Target: mean nearest-neighbour distance of MgZnIN (R3m) equal to 2.3883 Å (tolerance 0.0050 Å). Varied: pressure. Method: PBE, the unnamed code. No runs are provided outside the set 0, 4, 8, 12 and 16 GPa.

The search starts at 0 GPa, which gives 2.4092 Å. Value so far: too high. Physically, pressure usually brings the atoms closer together. The search therefore moves to 8 GPa, with the result 2.3601 Å. From the last two points, a straight line predicts the target at about 3.4 GPa. Running at 4 GPa, the nearest available value, gives 2.3854 Å. This is within the tolerance, and the search ends.